Finding the pressure that gives RbBr (rock salt) a chosen lattice parameter a

This section looks for the pressure at which RbBr (rock salt) has a lattice parameter a of 6.6817 Å. A deviation of 0.0100 Å is allowed. The calculations use r2SCAN in VASP 6.6.1. The calculations can only be done at 0, 0.5, 1 and 2 GPa.

The first run, at 0 GPa, gives 6.9265 Å. So far the result is too high. Since pressure usually shortens the lattice parameters, the next setting should be 0.5 GPa. The run with 0.5 GPa gives 6.8518 Å.

I drew a straight line through the last two results. It meets the target at about 1.64 GPa. The nearest setting is 2 GPa, which gives 6.6818 Å. The target of 6.6817 Å is met within the tolerance. The search took three runs.